Objective: find the pressure at which the density of Sn (diamond) reaches 6.43 g/cm³ within 0.10 g/cm³. Each run is an r2SCAN calculation in the unnamed plane-wave code. Runs are available only at the following settings: -2, 0, 0.9, 2.1, 4.5, 9, 15, 22.5 and 30 GPa.

The initial calculation at 0 GPa yields 5.57 g/cm³. As pressure raises the density, a value that is too low indicates on which side to continue. The next run uses 9 GPa and yields 6.45 g/cm³. This is within the tolerance, and the search ends.